## Working out the share of Ge replaced by Sn needed for a given density in SiGe3S8 (C2)

We wanted to find the share of Ge replaced by Sn at which SiGe3S8 (C2) had a density of 2.840 g/cm³, give or take 0.020 g/cm³. For that we ran PET-OMat-S in UPET. Only the settings 0, 33.3, 66.7 and 100 % are admissible for the calculations.

At 66.7 %, the starting point, the calculation gave 3.048 g/cm³. The value was above the target, but a single point did not show the direction, so we tried 0 % next and got 2.829 g/cm³. That was within the tolerance, so we stopped there.